Which of the 8 crystals that contain niobium has a maximum lasting d-shell moment of 0.066 μB, within 0.010 μB? To answer this, candidates were calculated one after another with PBEsol+DMFT in w2dynamics. The structures were not relaxed in this step but had already been optimised with r2SCAN. DMFT describes the paramagnet at 600 K. Earlier calculations provide the maximum instantaneous d-shell moment of each candidate. These are collected in the following table.

```
candidate          max. instantaneous moment of a d shell (μB)
LiNbO3 (R-3)                                              1.37
Nb3VN5 (Cm)                                               1.80
Nb2V2CN3 (P3m1)                                           1.72
NbWSi2Ge2 (Cmmm)                                          1.71
Nb3W5 (Im-3m)                                             1.70
Ba2HfNbO6 (Fm-3m)                                         1.48
Nb2Cu3 (I4/mmm)                                           1.78
NbPt (CsCl type)                                          1.78
```

For crystals that contain niobium, previous calculations indicate that those with a larger maximum instantaneous d-shell moment mostly also have a larger maximum lasting d-shell moment, and the next candidate was chosen on this basis.

For the first candidate, LiNbO3, the calculation gave 0.000 μB.

The result lies below the target. The next candidate, Nb3W5, has a larger maximum instantaneous d-shell moment (1.70 μB) and gave 0.044 μB.

To raise the value, a candidate with a larger maximum instantaneous d-shell moment was selected. NbWSi2Ge2, with 1.71 μB, gave 0.091 μB.

On the basis of the results obtained so far and the rule that guided the search, the sought crystal should have a maximum instantaneous d-shell moment between 1.70 μB and 1.71 μB. None of the untried candidates falls within this range. The closest value found was that of Nb3W5, at 0.044 μB.